The aim is to find the biaxial strain in the (100) plane at which the strain normal to the plane of BiSbSe3 (Cc) reaches 0.965 %, to within 0.200 %. Calculations with PBE in VASP are used for this. No settings other than -2, -1, +1 and +2 % are available for calculation.

First run: 2.215 % at -2 %. So far the value is too high. It is known that a crystal that is stretched in a plane usually gets thinner across it. Accordingly, +1 % is tried next and gives -0.892 %. The straight line through the two most recent runs meets the target at about -0.8 %. At -1 %, the nearest setting, the result is 0.940 %. This is within the tolerance, so the search ends.